The aim here is to find the pressure at which C (diamond) attains a lattice parameter a of 3.5498 Å, to within 0.0009 Å. The answer comes from calculations with non-SCC DFTB, run in DFTB+. Within this study, a crystal can be computed at 0, 2, 4, 6 and 8 GPa only.

At 0 GPa, the starting point, the calculation returns 3.5687 Å. It is well established that pressure usually shortens the lattice parameters. As the current result was too high, the setting 4 GPa was the sensible next choice, and it returned 3.5591 Å.

A straight line through the last two runs reaches the target at about 7.9 GPa. The nearest available setting is 8 GPa, which gives 3.5499 Å. The result falls within the tolerance, which concludes the search.